**Screening of crystals with the cubic perovskite structure for a chosen bulk modulus**

We seek, among 12 crystals with the cubic perovskite structure, a crystal whose bulk modulus equals 160 GPa to within 7 GPa. Each candidate is computed in turn with r2SCAN in VASP. As a starting point, the table below gives the mean nearest-neighbour distance of each candidate from earlier calculations.

| candidate | mean nearest-neighbour distance (Å) |
|---|---|
| CsSnCl3 | 3.02 |
| NaSbO3 | 2.11 |
| SrHfO3 | 2.22 |
| LaNbO3 | 2.19 |
| KTaO3 | 2.16 |
| LaGaO3 | 2.10 |
| BaFeO3 | 2.13 |
| BaZrO3 | 2.28 |
| CsPbCl3 | 3.06 |
| GaBiO3 | 2.09 |
| BaCrO3 | 2.12 |
| CsGeCl3 | 2.85 |

Guided by earlier results for crystals with the cubic perovskite structure, in which a larger mean nearest-neighbour distance mostly accompanies a lower bulk modulus, the search picks candidates accordingly.

First in line is BaCrO3, with a bulk modulus of 180 GPa.

Next is SrHfO3, whose mean nearest-neighbour distance of 2.22 Å is larger. Its result is 180 GPa.

Since the value is too high, BaZrO3 is tried next, having a larger mean nearest-neighbour distance of 2.28 Å. It yields 164 GPa.

This crystal is the one sought, and the search ends after three runs.